### Finding the pressure that gives BiO2 (P4_2/mnm) a set volume per atom

We want to find the pressure at which the volume per atom of BiO2 (P4_2/mnm) reaches 15.11 Å³, within 0.04 Å³. We answer this with calculations using r2SCAN in GPAW. Only the following settings are possible for the runs: 0, 2, 4 and 8 GPa.

The first run is at 0 GPa. It gives 15.31 Å³. The result was too high, so the setting had to change. From physics, pressure lowers the volume per atom. This points to 4 GPa, which gave 14.89 Å³. We draw a straight line through the last two results. It meets the target at about 1.9 GPa. So we run at 2 GPa, the closest available setting, and get 15.10 Å³. This meets the target. The setting is 2 GPa, and the value is 15.10 Å³. The search took three runs.

The table below lists all runs in the order they were made.

| pressure (GPa) | volume per atom (Å³) |
|---|---|
| 0 | 15.31 |
| 4 | 14.89 |
| 2 | 15.10 |